**Selection of a crystal with a target volume per atom from crystals with the fluorite structure**

The target is a volume per atom of 30.10 Å³, within 0.80 Å³, among 10 crystals with the fluorite structure. The volume per atom is obtained for one candidate at a time from HSE06 calculations in VASP 6.6.1. Prior to the search, the mean atomic mass of each candidate is known. These values are given below.

| candidate | mean atomic mass (u) |
|---|---|
| GeSn2 | 103.35 |
| CoSi2 | 38.37 |
| NiSi2 | 38.29 |
| CdF2 | 50.14 |
| SnO2 | 50.24 |
| CaBr2 | 66.63 |
| SiO2 | 20.03 |
| BaBr2 | 99.05 |
| ZrO2 | 41.07 |
| CaF2 | 26.02 |

The choice is guided by earlier results for crystals with the fluorite structure, in which those with a higher mean atomic mass mostly also have a larger volume per atom.

A first calculation for BaBr2 yields 38.39 Å³. As the value exceeds the target, the next candidate is chosen with a lower mean atomic mass. This is CaBr2 (66.63 u), which yields 30.41 Å³. This crystal is the one looked for, and no further candidates need to be examined.